Search over pressure for a target density of In2B2AsN3 (Cm)

Calculations with PBE in Quantum ESPRESSO 7.5 were used to find at which pressure the density of In2B2AsN3 (Cm) came to 5.893 g/cm³, within 0.020 g/cm³. Only 0, 2.5, 5, 7.5 and 10 GPa were available as settings for the runs.

The first run, at 5 GPa, gave 6.129 g/cm³.

The last value was too high. The next setting, 0 GPa, was taken from the side indicated by the fact that pressure raises the density, and the run gave 5.890 g/cm³.

That value was close enough to 5.893 g/cm³, and the search stopped there, having taken two runs.

Between the runs, interpolation gave about 0.06 GPa as the setting for exactly 5.893 g/cm³.